### Searching crystals that contain copper for a target longitudinal speed of sound

Which of 13 crystals that contain copper reaches a longitudinal speed of sound of 4.549 km/s, within 0.100 km/s? We answer this with PBE in SIESTA, calculating one candidate at a time.

The table below shows the volume per atom of each candidate, as found in earlier calculations.

\begin{tabular}{lr}
\hline
candidate & volume per atom (Å³) \\
\hline
CuSnP2 (I-42d) & 22.0 \\
InCuO2 (P6\_3/mmc) & 14.5 \\
InCuW2O8 (P2) & 12.1 \\
CuAu3 (Cu3Au type) & 16.7 \\
Li2Cu2AgCl5 (C2/m) & 21.7 \\
CaCu5 (P6/mmm) & 15.3 \\
GaCuO2 (P6\_3/mmc) & 11.4 \\
Li3Cu2Cl5 (C2/m) & 20.0 \\
Mg3Cu2O5 (I4/mmm) & 9.7 \\
ZrCdCu2 (Heusler) & 16.3 \\
ZrCu2Hg (Heusler) & 16.2 \\
NiCu2AuSn4 (P3m1) & 19.8 \\
ZrAlCu2 (Heusler) & 15.2 \\
\hline
\end{tabular}

In earlier results, crystals that contain copper whose volume per atom is larger mostly show a longitudinal speed of sound that is lower. The choice of candidates relies on this. We start with Mg3Cu2O5, whose longitudinal speed of sound comes out as 7.537 km/s. That is too high, so the next candidate has a larger volume per atom: Li3Cu2Cl5, at 20.0 Å³. It gives 3.156 km/s. A linear estimate from the last two results places the target near a volume per atom of 16.7 Å³. The closest remaining candidate is CuAu3, at 16.7 Å³, which yields 3.211 km/s. Too low, so we choose InCuW2O8, whose volume per atom is smaller at 12.1 Å³. Its result is 4.867 km/s. Since the value is too high, we move to a larger volume per atom and calculate InCuO2 (14.5 Å³), which yields 5.146 km/s. The rule of thumb fails for InCuO2, whose result moves away from the target. Other factors besides the volume per atom matter. To bring the value down, the next candidate is ZrCu2Hg, with a larger volume per atom of 16.2 Å³. It gives 4.492 km/s. With this result inside the tolerance, the search is complete.